**The bulk modulus of crystals of three elements and the search for a target value**

Among 11 crystals of three elements, the aim was to find one with a bulk modulus of 14.4 GPa, within 1.0 GPa. Each candidate was calculated separately with PBE+D3(BJ) in GPAW. Before the search, the volume per atom of each candidate was collected from earlier calculations:

```
candidate  structure  volume per atom (Å³)
GaInS2         P-3m1                23.847
CaCdI4          C2/m                37.499
NbBiBr8         C2/m                32.157
CaCdCl4         C2/m                26.009
TiPbCl6           R3                27.201
GaB3P4         P-43m                13.597
TiPtS4          P2/m                18.164
Ga3InSe4        P3m1                25.621
GaInSe2        P-3m1                26.844
ZrSnCl8           P2                27.243
Ga2SeS          P3m1                23.229
```

For crystals of three elements, earlier results had shown that a larger volume per atom mostly went with a lower bulk modulus. The next candidate was chosen with this in mind.

The first calculation was for Ga2SeS, and the result was 32.9 GPa.

Since the result was above the target, I moved to a larger volume per atom and took GaInSe2 (26.844 Å³). This gave 29.2 GPa.

Because the result was too high, the search turned to a larger volume per atom. ZrSnCl8, with a volume per atom of 27.243 Å³, gave 12.1 GPa.

Because the result was too low, the search turned to a smaller volume per atom. TiPbCl6, with a volume per atom of 27.201 Å³, gave 14.3 GPa.

This was the crystal that was being looked for, so the search ended.